**Locating the biaxial strain in the (010) plane at which MgGeO3 (Cmcm) attains a given density**

Using the unnamed code with r2SCAN, we determine the biaxial strain in the (010) plane at which the density of MgGeO3 (Cmcm) comes to 5.386 g/cm³, allowing a tolerance of 0.020 g/cm³. Runs are limited to -2, -1, 0, +1 and +2 %, and no intermediate settings are available.

The initial calculation at 0 % yields 5.292 g/cm³.

So far the value is too low. It is known that stretching a crystal usually lowers its density. The search therefore moves to −1 %, which gives 5.377 g/cm³.

This agrees with the target of 5.386 g/cm³ within the tolerance, and the search ends after two runs.